Band gap of AlBN2 (R3m) as a function of biaxial strain in the (0001) plane

The question addressed here is at which biaxial strain in the (0001) plane the band gap of AlBN2 (R3m) comes to 4.400 eV, allowing a deviation of 0.010 eV. Calculations with HSE06@PBE, run in GPAW, are used to answer it. The crystal structures used here had already been relaxed with PBEsol before these calculations were run. Runs can be carried out at -1.6, -0.8, 0, +0.8 and +1.6 % and at no other settings.

A first calculation at 0 % returns 4.461 eV. Being too high, this first value calls for a second run to find the direction. At -1.6 % the result is 4.329 eV. A linear estimate from the last two runs places the target near -0.74 %, so the next run is made at the nearest available setting, -0.8 %. It yields 4.399 eV. That result lies close enough to the target of 4.400 eV, and no further runs were needed.